## Searching crystals that contain phosphorus for a chosen maximum zone-centre phonon frequency without LO shift

The goal here is to find, among 11 crystals that contain phosphorus, a crystal with a maximum zone-centre phonon frequency without LO shift of 320 cm⁻¹, within 30 cm⁻¹. Each candidate is calculated separately with r2SCAN in the unnamed code.

From earlier calculations, the candidates have the following values of volume per atom.

```
candidate   structure  volume per atom (Å³)
GaIn3P4           R3m                 24.38
In4AsP3          Amm2                 26.42
Al2In2SbP3       Amm2                 25.09
GaIn3Sb2P2        R3m                 28.73
Al2In2BiP3       Amm2                 25.64
Ba3P2O8          R-3m                 14.73
Na3PO4          I-42m                 13.49
Al2In3SbP4         Cm                 25.20
Hf2PC           P-3m1                 15.16
Al2In2AsP3       Amm2                 23.57
Al6SbP5          P3m1                 21.87
```

We can narrow the search with a trend seen in earlier results for crystals that contain phosphorus: those with a larger volume per atom mostly have a lower maximum zone-centre phonon frequency without LO shift. The search starts with Al2In3SbP4, which gives 425 cm⁻¹. Too high. The next choice is In4AsP3, with a larger volume per atom of 26.42 Å³, and it yields 322 cm⁻¹. The search ends here, as this crystal matches what we were looking for.